The question was which of 9 crystals that contain phosphorus would give a bulk modulus of 64.25 GPa, with a tolerance of 0.90 GPa. Candidates were calculated one after the other with PET-MAD-S 1.6+D3(BJ) in UPET.

The table below gives the mean nearest-neighbour distance for each candidate, taken from calculations made earlier.

```
candidate,structure,mean nearest-neighbour distance (Å)
Al7InAs2P6,C2,2.3846
AlB5PN5,Cm,1.5154
Ga6Cu2AsP3Te4,Fmm2,2.4400
Al3As2P,Cc,2.3943
Ga3CuAsPTe2,I2_12_12_1,2.4472
FeP2,Pnnm,2.2276
CaAlPO,P6_3mc,2.0454
SnPI,Cm,2.6956
Al5InP6,C222,2.3746
```

We used a trend seen in earlier results for crystals that contain phosphorus: a larger mean nearest-neighbour distance mostly went with a lower bulk modulus.

Al5InP6 was taken first, and its bulk modulus came out at 79.19 GPa. With the result too high, we chose Ga3CuAsPTe2, whose mean nearest-neighbour distance of 2.4472 Å was larger. Its calculation gave 62.00 GPa. A linear estimate from the last two results placed the target near a mean nearest-neighbour distance of 2.4377 Å. The closest remaining candidate was Ga6Cu2AsP3Te4 (2.4400 Å), which gave 64.02 GPa. This was the crystal we had been looking for, and the search ended there.